Here we ask which of 11 crystals of three elements comes within 0.100 eV of a minimum direct gap of 3.641 eV. Calculations with PBEsol in Quantum ESPRESSO are run for one candidate after another. The structures used here come from an earlier relaxation with PBE.

Here is the mean atomic mass of each candidate, known before the search begins.

\begin{tabular}{lrr}
\hline
candidate & structure & mean atomic mass (u) \\
\hline
Mg3ZnO4 & P2\_1/m & 25.29 \\
Al3InO6 & R3 & 29.18 \\
TaAlO4 & C2/m & 45.32 \\
Na3CuI4 & P-43m & 80.01 \\
CaMgF4 & Pmn2\_1 & 23.40 \\
Ga3SbP2 & Imm2 & 65.48 \\
CsReS4 & I4\_1/amd & 74.56 \\
SrZrO3 & Pnma & 45.37 \\
ZnSiO3 & R-3 & 28.29 \\
BaTiO3 & cubic perovskite & 46.64 \\
HfTiO4 & P-4m2 & 48.39 \\
\hline
\end{tabular}

Earlier results show that, for crystals of three elements, the minimum direct gap is mostly smaller where the mean atomic mass is higher. This is the rule we use to pick candidates.

The search opens with TaAlO4, whose calculated minimum direct gap is 4.378 eV. We are too high, which points to a crystal with a higher mean atomic mass. With 48.39 u, HfTiO4 fits, and it gives 2.387 eV. We are too low, which points to a crystal with a lower mean atomic mass. With 45.37 u, SrZrO3 fits, and it gives 3.681 eV. With that, this crystal meets the target of 3.641 eV, and no further candidates need checking.